In this example we have 11 crystals that contain oxygen and want to find one whose effective electron mass is 0.60 mₑ, within 0.05 mₑ. The effective electron mass is calculated for one candidate at a time, using optB86b-vdW in VASP. The geometry of each crystal was taken from a previous relaxation, which used PBE as its method. Earlier calculations have already provided the minimum direct gap for every candidate, as shown in the table below.

| candidate | structure | minimum direct gap (eV) |
|---|---|---|
| HfTi2Pb3O9 | P-3m1 | 2.279 |
| HfO2 | P2_1/c | 4.006 |
| KScZr2O6 | Pmm2 | 3.401 |
| BaCaTi2O6 | I4mm | 2.080 |
| KLaZr2O6 | Pmm2 | 3.567 |
| CsO | Immm | 1.654 |
| SnTe2O6 | Pa-3 | 3.263 |
| Zr2HfO6 | P-3m1 | 3.701 |
| Ta2O5 | C2/m | 3.315 |
| InCu7O4 | C2/m | 0.699 |
| AlInCdO4 | Imma | 1.419 |

Earlier work on crystals that contain oxygen shows a trend that helps here, since a larger minimum direct gap tends to come with a larger effective electron mass. Following this trend, we can pick the next candidate more sensibly. Our first choice is AlInCdO4. Its effective electron mass turns out to be 0.21 mₑ. Since the result is too low, the next candidate should have a larger minimum direct gap. BaCaTi2O6, at 2.080 eV, gives 0.75 mₑ. From a linear estimate based on the last two results, the target lies at a minimum direct gap of about 1.896 eV. Among those left, CsO is nearest (1.654 eV) and gives 0.59 mₑ. With this result we have found the crystal we were after, and no further calculations are needed. In total, the search for 0.60 mₑ took three runs.